Screening films that contain phosphorus for a target electron affinity

The task is to find, among 11 films that contain phosphorus, a crystal whose electron affinity is 3.95 eV to within 0.07 eV. Each candidate is calculated separately using the unnamed code with r2SCAN+rVV10.

I start from earlier calculations, which give the band gap for every candidate:

```
candidate          crystal structure    film  band gap (eV)
Al4GaP5(100)                    Imm2   7.8 Å          1.721
YPO4(110)                   I4_1/amd   9.7 Å          5.383
AlP(10-10)                  wurtzite  16.7 Å          2.114
AlGaIn3P5(010)                    Cm   6.0 Å          0.879
BP(110)                  zinc blende   6.4 Å          0.858
In6SbAs2P3(10-10)               P31m  12.8 Å          1.186
GaP(110)                 zinc blende  15.6 Å          1.329
AlGa3PN3(010)                     Cm   8.3 Å          1.608
HgP4(010)                     P2_1/c  13.0 Å          0.668
SrCaCu2P2(11-20)               P-3m1   6.0 Å          0.675
Al3GaP2N2(11-20)                P3m1   3.5 Å          3.031
```

Earlier results for films that contain phosphorus indicate that the electron affinity tends to be smaller when the band gap is larger, so I chose candidates with this in mind.

The first candidate is AlGa3PN3(010), with an electron affinity of 3.66 eV. The value is too low. So the next pick is In6SbAs2P3(10-10), whose band gap is smaller, at 1.186 eV. It gives 3.99 eV. I therefore ended the search here, since this is the crystal I set out to find.